We want to find the pressure at which AlIn4P5 (Imm2) has a density of 4.676 g/cm³, give or take 0.020 g/cm³. To find it, we run PBE calculations in GPAW 26.7.0. The available settings are limited to 0, 2, 4, 6 and 8 GPa.

At 2 GPa, the first calculation yields 4.369 g/cm³. Our current value is too low, and pressure raises the density. The search therefore moves to 6 GPa, which gives 4.588 g/cm³. A straight line through the last two runs reaches the target at about 7.6 GPa. The nearest setting available is 8 GPa, which gives 4.685 g/cm³. This lies within the tolerance around the target of 4.676 g/cm³, and the search stops after three runs.